This section determines, by r2SCAN calculations in VASP, the biaxial strain in the (001) plane that brings the mean nearest-neighbour distance of Sr2ZrRuO6 (I4/m) to 2.1495 Å within 0.0010 Å. Calculations are available only at the following settings: 0, +1.2, +2.4 and +3.6 %.

Run 1: at 0 %, result 2.1247 Å. The setting +2.4 % is chosen next, since the value so far is too low and stretching a crystal usually moves its atoms apart. The calculation at +2.4 % gives 2.1409 Å. Assuming a straight line through the last two results, the target lies near +3.7 %. The run is made at the closest available setting, +3.6 %, and gives 2.1498 Å. The result lies within the tolerance, so the search ends here.